Looking for the right band gap among crystals that contain phosphorus

Here the goal is a band gap of 0.897 eV, to within 0.040 eV, and the candidates are 11 crystals that contain phosphorus. Using RPBE in GPAW, we calculate them one at a time. From previous calculations, the candidates have these values of formation energy:

| candidate | formation energy (eV/atom) |
|---|---|
| LaTaP2Cl2 (R-3m) | −0.619 |
| GaP (Pa-3) | −0.233 |
| InP (zinc blende) | −0.267 |
| InP (WC type) | 0.180 |
| ScAlGaBP4 (P1) | −0.396 |
| LaTaP2I2 (R-3m) | −0.189 |
| GaP (rock salt) | 0.003 |
| InP (rock salt) | 0.023 |
| InP (wurtzite) | −0.261 |
| Al5GaP6 (Pmm2) | −0.594 |
| AlGa2SbP2 (P3m1) | −0.323 |

Past results for crystals that contain phosphorus point the way, since a higher formation energy in these crystals has mostly come with a smaller band gap.

The search begins with LaTaP2I2, giving 0.000 eV. The result is below the target, so we turn to a crystal with a lower formation energy, namely Al5GaP6 (−0.594 eV/atom), which gives 1.751 eV. The linear estimate from the last two results is a formation energy of about −0.396 eV/atom. That makes ScAlGaBP4, with −0.396 eV/atom, the nearest remaining match, and it gives 0.945 eV. A linear estimate from the last two results points to a formation energy near −0.384 eV/atom. Of those still untested, AlGa2SbP2 is closest at −0.323 eV/atom, and it comes out at 0.000 eV. So the search closes without a find. To reach the target of 0.897 eV, the guiding rule and the numbers gathered so far call for a formation energy between −0.396 eV/atom and −0.323 eV/atom. None of the candidates left to try sits there, and the nearest value we saw was 0.945 eV, for ScAlGaBP4.